## Picking a crystal by its density among crystals that contain hafnium

Which of these 12 crystals that contain hafnium has a density of 9.78 g/cm³, within 0.30 g/cm³? We'll check them one by one, using LDA in GPAW. For each candidate we already know the mean atomic mass. Here it is:

```
candidate      structure  mean atomic mass (u)
HfSiO4            I4_1md                  45.1
ZrHfB2            P4/mmm                  72.8
HfGeO4             P-4m2                  52.5
BaSrHfTiO6         F-43m                  54.7
HfIr              P4/mmm                 185.4
HfGeO4            I4_1/a                  52.5
HfNiGe      half-Heusler                 103.3
Hf3TiO8             Pmm2                  59.3
HfTiN2              C2/m                  63.6
HfInAu2          Heusler                 171.8
Hf2TiAlC4           Pmmm                  60.0
HfSiC2             P-4m2                  57.6
```

Earlier results on crystals that contain hafnium tell us something. Mean atomic masses and densities mostly rise together there. A higher mean atomic mass points to a higher density. That guides the search. Let's begin with BaSrHfTiO6. We get 7.10 g/cm³. Below target. Next is HfNiGe, whose mean atomic mass is higher, at 103.3 u. We get 10.90 g/cm³. A linear estimate from the last two results says: mean atomic mass near 89.0 u. The nearest candidate left is ZrHfB2, with 72.8 u. Result: 8.81 g/cm³. So the search ends without a match. From what we have seen, and from the rule we used, the right crystal would have its mean atomic mass between 72.8 u and 103.3 u. No remaining candidate has that. The closest was ZrHfB2, with 8.81 g/cm³.